**NbN (I4_1md): matching a target density by varying the biaxial strain in the (001) plane**

The question was at which biaxial strain in the (001) plane the density of NbN (I4_1md) reached 8.165 g/cm³, within 0.030 g/cm³. We answered it with PBEsol calculations in VASP 6.6.1. The answer had to come from runs at -2.4, -1.2, 0, +1.2 and +2.4 %. Those were the only settings allowed.

A first run at 0 % came out at 8.335 g/cm³.

So far the result was too high. It is known that stretching a crystal usually lowers its density. That pointed to +2.4 % as the next setting. The run gave 8.036 g/cm³.

A straight line through the last two runs reached the target at about +1.4 %. The nearest available setting was +1.2 %. It gave 8.183 g/cm³.

The target was 8.165 g/cm³, and this result fell within the tolerance. The search ended.

All runs described above are collected here, in the order in which they were done.

<table>
<tr><th>strain (%)</th><th>density (g/cm³)</th></tr>
<tr><td>0</td><td>8.335</td></tr>
<tr><td>2.4</td><td>8.036</td></tr>
<tr><td>1.2</td><td>8.183</td></tr>
</table>